The target is an effective electron mass of 0.34 mₑ, within 0.01 mₑ, and the candidates are 9 crystals of space group P-62m. Calculations with PBE in CP2K are run for one of them at a time. Earlier calculations give the band gap of each candidate, as listed below.

| candidate | band gap (eV) |
|---|---|
| Rb5AuSe3 | 0.59 |
| Rb5NaSe3 | 1.03 |
| SrLiP | 1.55 |
| K5LiSe3 | 1.36 |
| LiY3Se2S3 | 2.07 |
| K5NaSe3 | 1.13 |
| Cs5NaSe3 | 1.13 |
| Rb5CuSe3 | 0.30 |
| Rb5AgSe3 | 0.82 |

In earlier results for crystals of space group P-62m, the band gap and the effective electron mass mostly rise together: a larger band gap tends to come with a larger effective electron mass. This informs which candidate we take.

The search begins with K5LiSe3, whose effective electron mass turns out to be 0.29 mₑ.

The result falls short of the target. Next comes SrLiP, with a larger band gap of 1.55 eV, and it gives 0.32 mₑ.

We are below the target, so we move to a larger band gap and take LiY3Se2S3 (2.07 eV). The result is 0.59 mₑ.

After three runs, the search ends without a match. Going by the results so far and the rule we used to guide the search, the crystal we want should have a band gap between 1.55 eV and 2.07 eV. None of the untried candidates lies in that interval. The closest result was that of SrLiP, at 0.32 mₑ.